We look for a crystal with a minimum direct gap of 5.447 eV within 0.200 eV among 10 crystals that contain potassium. Each candidate gets its own HSE06@PBE calculation in GPAW. All structures were relaxed with PBE before these calculations.

The candidates and their known mean atomic masses:

| candidate | mean atomic mass (u) |
|---|---|
| KLaZr2O6 (I-42m) | 46 |
| KAs4ClO6 (P6/mmm) | 39 |
| K6ZnTe4 (P6_3mc) | 74 |
| KLiTa2O6 (Cmmm) | 50 |
| KNbF6 (P4_2/mcm) | 31 |
| KIO4 (I4_1/a) | 38 |
| K2HgSiSe4 (I-4) | 78 |
| KNaGeF6 (F-43m) | 28 |
| KNaHI (P4mm) | 47 |
| K2Na2PBr (P4mm) | 39 |

Earlier results for crystals that contain potassium show that those with a higher mean atomic mass mostly have a smaller minimum direct gap. We use this to guide the choice. The search begins with KNbF6 and obtains 8.119 eV. The result exceeds the target. Next comes KLiTa2O6, whose mean atomic mass is higher at 50 u, and it yields 4.065 eV. Fitting a straight line to the last two results places the target at a mean atomic mass of about 44 u. KLaZr2O6, at 46 u, is the closest of those left, and its result is 5.585 eV. With this the target 5.447 eV is reached, and this crystal is our answer. The search uses three runs.